Matching a target mean nearest-neighbour distance within crystals that contain cobalt

Among 12 crystals that contain cobalt, we look for a mean nearest-neighbour distance of 2.51 Å, within 0.02 Å, by computing one candidate at a time with PBEsol in Quantum ESPRESSO. We list the known mean atomic mass of the candidates below.

```
candidate,structure,mean atomic mass (u)
Zn2Co3Ni3C2,R-3m,51
TaCo2Ru,P4/mmm,100
CoSi2,fluorite,38
TiCo4Mo,F-43m,63
CdCoAs,P4/nmm,82
Li2FeCoO4,C2/m,24
NbAlCo2,Heusler,59
Ti3CoNi2Si2Ge,Pm,50
CoPdSbAs,Pmm2,91
Co5RuW2,Amm2,95
V2CoSe4,C2/m,68
Fe2Co2Ni,I4mm,58
```

In earlier results for crystals that contain cobalt, crystals with a higher mean atomic mass mostly show a larger mean nearest-neighbour distance. The search relies on this trend.

V2CoSe4 comes first, with a calculated mean nearest-neighbour distance of 2.39 Å. Since the result is too low, the next candidate has a higher mean atomic mass. CdCoAs (82 u) gives 2.50 Å. The crystal thus meets the target of 2.51 Å, and no further candidate is needed.